Searching crystals of three elements for a target elastic constant C11

We want to find, among 12 crystals of three elements, one with an elastic constant C11 of 219.95 GPa give or take 20.00 GPa. Each candidate is calculated in turn using UPET with PET-OMAD-S. Each candidate's volume per atom is known from previous calculations and is listed below.

| candidate | structure | volume per atom (Å³) |
|---|---|---|
| HfPtGe | half-Heusler | 19.0 |
| NaCdC12 | P6/mmm | 13.4 |
| Hf5CN4 | R-3m | 11.5 |
| CuInS2 | P-4m2 | 20.8 |
| Nb2SiN | P4/mmm | 13.7 |
| Al2Cu4Pt | R3m | 13.1 |
| Zn3CuAg | P3m1 | 15.3 |
| SrGa2Ir3 | P6/mmm | 17.4 |
| In2SbAs | R3m | 31.4 |
| LuAlP2 | P3m1 | 24.2 |
| ZnCdO2 | R3m | 13.8 |
| MgHgS2 | P6_3mc | 23.9 |

The search draws on a trend seen in earlier results for crystals of three elements: a larger volume per atom mostly comes with a lower elastic constant C11.

For NaCdC12, the first candidate, we get 584.03 GPa. The result is above the target. Next is MgHgS2, whose volume per atom is larger at 23.9 Å³, and it comes out at 80.08 GPa. A straight line through the last two results puts the target at a volume per atom of about 21.0 Å³. Of the candidates left, CuInS2 comes nearest with 20.8 Å³, and it gives 118.28 GPa. The result is below the target. Next is SrGa2Ir3, whose volume per atom is smaller at 17.4 Å³, and it comes out at 247.73 GPa. Going by a straight line through the last two points, the target should sit at a volume per atom of about 18.1 Å³. The best match still available is HfPtGe, with 19.0 Å³. Its result is 212.75 GPa. This is the crystal we were looking for, and the search ends here.